To find the biaxial strain in the (001) plane that brings the density of TaCo6W (P4/mmm) to 13.54 g/cm³ within 0.03 g/cm³, a series of PBEsol calculations was run in GPAW 26.7.0. Calculations are, however, available only at -3.6, -2.4, -1.2 and 0 %, so the answer must be drawn from these settings alone.

At 0 %, the calculation yields 13.04 g/cm³. It is known that stretching a crystal usually lowers its density. As the result obtained so far is too low, the search moves accordingly to -2.4 %, where the value is 13.39 g/cm³. A straight line through the last two runs reaches the target at about -3.4 %. The nearest available setting is -3.6 %, which gives 13.56 g/cm³. The target of 13.54 g/cm³ is thereby met to within the tolerance, and the search stops here.